Using rev-vdW-DF2 in VASP, we calculate the volume per atom of 14 crystals of three elements one at a time until one reaches 17.966 Å³, within 0.700 Å³.

The table below lists the mean atomic mass of each candidate, which is already known.

```
candidate	structure	mean atomic mass (u)
Sn2SO	P-4m2	71
TiMo2Se6	P-3m1	79
Ge3SnTe4	Pm	106
B3SbN2	R32	30
TaFeTe4	P-6m2	125
CdPbSe2	P-6m2	119
Ga2TeSe	P6_3mc	87
PtWTe4	P2/m	148
Sc3InN	Pm-3m	53
VBO4	Cmmm	21
Nb3VC4	Pm-3m	47
Sb3S3O2	I4/mmm	62
PHF2	P2_12_12_1	17
CoPI	Pca2_1	72
```

The choice of candidates is guided by earlier results for crystals of three elements, in which a higher mean atomic mass usually came with a larger volume per atom. The search starts with B3SbN2, whose volume per atom is found to be 14.615 Å³. That falls short of the target, which points to a higher mean atomic mass. The next candidate is Nb3VC4 (47 u), and it yields 10.855 Å³. Against the guiding tendency, Nb3VC4 ends up further from the target, a reminder that the mean atomic mass is not all that counts. We carry on. As the value is too low, the next candidate should have a higher mean atomic mass. For Ga2TeSe, with 87 u, the calculation gives 27.894 Å³. From a linear estimate based on the last two results, the target should lie at a mean atomic mass near 64 u. The nearest remaining candidate, Sb3S3O2 at 62 u, gives 19.118 Å³. The last two results, joined by a straight line, point to a mean atomic mass of about 59 u. We take Sc3InN, whose mean atomic mass of 53 u is closest, and obtain 17.520 Å³. Since this result falls within the tolerance, this is the crystal that was sought, found after five runs.